# Choosing among crystals that contain vanadium by their formation energies

The task is to find, among 11 crystals that contain vanadium, one whose formation energy is -0.52 eV/atom to within 0.04 eV/atom. Each candidate is calculated separately with PET-OMAD-S in UPET 0.3.1. For each candidate the volume per atom is already known from earlier calculations:

| candidate | structure | volume per atom (Å³) |
|---|---|---|
| Sc2V2AlGaAs2 | Pm | 16.180 |
| TiTaVC2 | R3m | 11.358 |
| Ta2VMoC4 | R-3m | 10.222 |
| Ti2VWSi4 | Pmmm | 13.884 |
| ZrV3CN3 | Amm2 | 9.437 |
| HfVN2 | P-6m2 | 9.835 |
| Nb3VC2N2 | P3m1 | 10.419 |
| Ta2Nb2VN5 | Imm2 | 10.157 |
| Ti3V2N5 | R-3m | 8.943 |
| Nb3VC2 | P3m1 | 13.036 |
| V3Pt | Cu3Au type | 13.529 |

For crystals that contain vanadium, earlier results show that volume per atom and formation energy mostly rise together: a larger volume per atom usually means a higher formation energy. The choice follows from this.

1. The search starts with Ti2VWSi4, which gives -0.39 eV/atom.
2. The result is above the target. We therefore turn to a crystal with a smaller volume per atom, namely Nb3VC2 (13.036 Å³), and obtain -0.50 eV/atom.

This crystal meets the target of -0.52 eV/atom within the tolerance, so it is the one we wanted.